The question is which of 12 crystals that contain tin has a transverse speed of sound of 2.7 km/s, within 0.1 km/s. The transverse speed of sound is calculated for one candidate at a time with SevenNet-l3i5 in SevenNet. The table below lists one value per candidate. That value is the volume per atom, taken from earlier calculations.

```
candidate          structure  volume per atom (Å³)
CaSnBi2O6                R-3                 15.58
MgSnN2                  P3m1                 14.50
ZrSnSe3                  R3m                 30.84
Ag2Au6Sn                Imm2                 18.77
Si2Ge3Sn                P3m1                 24.17
Sn2Te3Se                R-3m                 33.78
GeSnO3      cubic perovskite                 13.13
SnS                rock salt                 24.96
Sr2CaSn3O9            P4/mmm                 13.75
Ca2SnTeO6               C2/m                 13.73
KSn2BiO6                Amm2                 14.14
Si4Ge5Sn                  Cm                 23.16
```

The choice of candidate follows a rule for crystals that contain tin. In earlier results, a larger volume per atom mostly came with a lower transverse speed of sound.

Candidate one is Sn2Te3Se. The calculated value is 1.1 km/s. The value is too low. The search moves to a smaller volume per atom. For Si4Ge5Sn, with 23.16 Å³, the result is 2.8 km/s. The crystal matches the target within the tolerance. No further candidates are needed.